**The formation energy of crystals that contain selenium: a search for a set value**

Here we have 12 crystals that contain selenium. We want one whose formation energy is -0.719 eV/atom, give or take 0.030 eV/atom. The runs use RPA@r2SCAN in VASP 6.6.1, one candidate at a time. Before these calculations, all structures had been relaxed with r2SCAN.

The known values of the mean atomic mass are these:

\begin{tabular}{lrr}
\hline
candidate & structure & mean atomic mass (u) \\
\hline
Hg2SeS & P-4m2 & 128.1 \\
ZnSe & rock salt & 72.2 \\
Pt2TeSe & P4/mmm & 149.2 \\
Pb2SeS & P-4m2 & 131.4 \\
ScPSe2S2 & C2 & 49.7 \\
RuSe2 & rutile & 86.3 \\
ZnSe & NiAs type & 72.2 \\
Mg2SeS & R-3m & 39.9 \\
HgSe & rock salt & 139.8 \\
NbSe & NiAs type & 85.9 \\
AlInSe2 & P4/mmm & 74.9 \\
AlAgSe2 & P3m1 & 73.2 \\
\hline
\end{tabular}

Among crystals that contain selenium, a higher mean atomic mass mostly goes with a higher formation energy. Earlier results show this. It guides our choice.

The first candidate is RuSe2. Its formation energy comes out as -0.163 eV/atom. Too high. We need a lower mean atomic mass, so we take Mg2SeS (39.9 u). It gives -1.663 eV/atom. The result is too low. A crystal with a higher mean atomic mass should help. We choose NbSe, at 85.9 u, and get -0.729 eV/atom. So this is the crystal we were looking for.